The biaxial strain in the (110) plane at which the strain normal to the plane of Ca6SiSnO2 (P4/mmm) reaches -1.0 %, within 0.2 %, is determined from SevenNet-l3i5 calculations performed with SevenNet. No settings other than -2.4, -1.2, +1.2 and +2.4 % were available for the calculations.

The first run, at -2.4 %, gives 2.2 %. Because a crystal that is stretched in a plane usually gets thinner across it and the current value was too high, +1.2 % was chosen for the next run, giving -0.9 %. The tolerance is therefore satisfied, and the search was completed after two runs.